The question was at which strain along [010] under uniaxial stress the volume per atom of Hf4SiGeSn2O16 (Pmmm) comes to 11.712 Å³, within 0.008 Å³. I answered it by calculations with PBE in GPAW. The calculations can only be carried out at -1, -0.5, 0, +0.5 and +1 %, so the answer is limited to these settings.

At 0 %, the first calculation gave 11.792 Å³. With the result too high, I relied on the fact that stretching a crystal usually gives it more volume. That points towards -1 %, which gave 11.717 Å³. With this result the target is met within the tolerance, after two runs.